The aim is to find the pressure at which ZnSO4 (F-43m) has a mean nearest-neighbour distance of 1.5375 Å, to within 0.0010 Å. Calculations were performed with vdW-DF-cx using Quantum ESPRESSO. The search is restricted to the computed settings, namely 0, 1.5, 3, 4.5 and 6 GPa.

A first calculation at 0 GPa gives 1.5491 Å. As pressure usually brings the atoms closer together, and the value obtained so far was too high, the search continued with 1.5 GPa. The result was 1.5428 Å. From the last two points, a linear estimate puts the target at roughly 2.8 GPa. The nearest setting is 3 GPa, where the result is 1.5369 Å. This value lies within the tolerance of the target, and the search stops after three runs.